Which of 14 gallium-doped crystals has a change in volume per atom of 0.994 %, within 0.100 %? The change in volume per atom is calculated for one candidate at a time with r2SCAN in the unnamed code. Earlier calculations give the distance to the site's neighbours of each candidate. They are listed below.

```
candidate	crystal structure	defect	mean distance to neighbours (Å)
CaZnC2O6	R-3	Ga-doped, cell of 40 atoms	1.81
ThCoSi3	I4mm	Ga-doped, cell of 25 atoms	2.37
MgCu3Se2S2	P3m1	Ga-doped, cell of 32 atoms	2.29
Cd4Te3Se	Pm	Ga-doped, cell of 32 atoms	2.70
ZnGeAs2	I-42d	Ga-doped, cell of 40 atoms	2.44
MgGeN2	Pna2_1	Ga-doped, cell of 32 atoms	1.93
Rb2SnCl6	Fm-3m	Ga-doped, cell of 36 atoms	2.36
Ti3In	P6_3/mmc	Ga-doped, cell of 24 atoms	2.87
In2S3	R-3c	Ga-doped, cell of 30 atoms	2.51
Si3Ge6Sn	R3m	Ga-doped, cell of 30 atoms	2.44
ScPd6Sb	P4/mmm	Ga-doped, cell of 32 atoms	2.79
Sc3InN	Pm-3m	Ga-doped, cell of 35 atoms	3.11
MgZnO2	P-4m2	Ga-doped, cell of 32 atoms	1.88
PtSb2	Pa-3	Ga-doped, cell of 48 atoms	2.67
```

Among gallium-doped crystals, those with a larger distance to the site's neighbours mostly have a smaller change in volume per atom. The search uses this as a guide.

Ga-doped ZnGeAs2 is calculated first. It gives -0.173 %. The value falls short. Moving to a smaller distance to the site's neighbours, the next candidate is Ga-doped MgGeN2 (1.93 Å). It gives 0.639 %. The result is below the target. The next candidate should have a smaller distance to the site's neighbours. Ga-doped CaZnC2O6, at 1.81 Å, gives 1.938 %. The last two points, joined by a straight line, reach the target near a distance to the site's neighbours of 1.90 Å. Ga-doped MgZnO2 is the nearest candidate left (1.88 Å). It gives 0.951 %. This crystal is the one sought. The search ends.